### Target energy above the undeformed crystal for BaTe (rock salt): search over shear strain ε_xy

At which shear strain ε_xy does the energy above the undeformed crystal of BaTe (rock salt) reach 1.3 meV/atom, within 0.1 meV/atom? We answer this with PBE calculations in the unnamed plane-wave code. The setting can take the values +0.29, +0.57, +0.86, +1.14, +1.43, +1.71 and +2 %, and runs at intermediate settings are not possible.

The first run, at +2 %, gives 2.5 meV/atom. Setting +1.71 % is tried next and gives 1.8 meV/atom. The choice follows from the last result being too high, since the energy rises as the crystal is deformed further. The value moved toward the target without reaching it. At +1.43 %, further on, the result is 1.3 meV/atom. That meets the target of 1.3 meV/atom within the tolerance. The search ends after three runs.